Tuning the density of SiO2 (I4_1/amd) by biaxial strain in the (100) plane

Calculations with revPBE, performed in Quantum ESPRESSO, are used to determine the biaxial strain in the (100) plane at which the density of SiO2 (I4_1/amd) equals 3.504 g/cm³ to within 0.010 g/cm³. Within this study, a crystal can be evaluated at 0, +1.5, +3 and +4.5 % only.

The first run, at +1.5 %, gives 3.650 g/cm³. The result up to this point is too high. Given that stretching a crystal usually lowers its density, the setting +3 % is examined next. It gives 3.575 g/cm³. A linear estimate from the last two runs places the target near +4.4 %. The closest setting available is +4.5 %, which yields 3.505 g/cm³. With this result inside the tolerance, the search is complete after three runs.